**Screening crystals that contain potassium by effective electron mass**

This search goes through 12 crystals that contain potassium one at a time, calculating the effective electron mass with PBEsol in SIESTA 5.4.2, until one reaches 1.05 mₑ within 0.07 mₑ.

The table gives the band gap of each candidate, taken from earlier calculations.

| candidate | band gap (eV) |
|---|---|
| K2PtS2 (Immm) | 1.1 |
| K2AgSbBr6 (Fm-3m) | 0.6 |
| KBr (CsCl type) | 4.0 |
| K5Sr2P3 (I4/mmm) | 0.5 |
| K2PdF6 (Fm-3m) | 2.1 |
| KICl2 (R-3m) | 1.9 |
| K5Ca2P3 (I4/mmm) | 0.6 |
| KInTe2 (I4/mcm) | 0.9 |
| KScF4 (I-4m2) | 5.9 |
| KNbO3 (R3m) | 1.9 |
| K2Te (antifluorite) | 2.3 |
| RbKNb2O6 (I4mm) | 1.4 |

Among earlier results for crystals that contain potassium, those with a larger band gap mostly have a larger effective electron mass, which guides the choice here.

Starting with K5Sr2P3, we obtain 0.19 mₑ. Below the target, hence a larger band gap: K2PdF6, with 2.1 eV, gives 1.98 mₑ. A straight line through the last two results puts the target at a band gap of about 1.3 eV. Of those left, RbKNb2O6 comes nearest (1.4 eV), and it gives 0.37 mₑ. That is too low, so next is a crystal with a larger band gap: KICl2, at 1.9 eV. It gives 1.09 mₑ. So this is the one, and the search is complete after four runs.